The question to be answered is at which biaxial strain in the (0001) plane the effective hole mass of Mo2SeS3 (P3m1) reaches 0.88 mₑ, within 0.02 mₑ. It is answered by calculations with PBE+D3(BJ) in VASP. It is assumed that runs are possible at -3, -1.5, 0 and +1.5 % and at no other settings.

A starting value of 1.03 mₑ is obtained at -3 %. A result that is too high was obtained at the extreme setting used first. Hence only the settings on the remaining side need be considered. With 0 %, the value 0.79 mₑ is found. The linear estimate from the last two runs is about -1.1 %. Since -1.5 % is the nearest available setting, it is chosen, and it gives 0.88 mₑ. This value is accepted, as it lies within the tolerance of the target.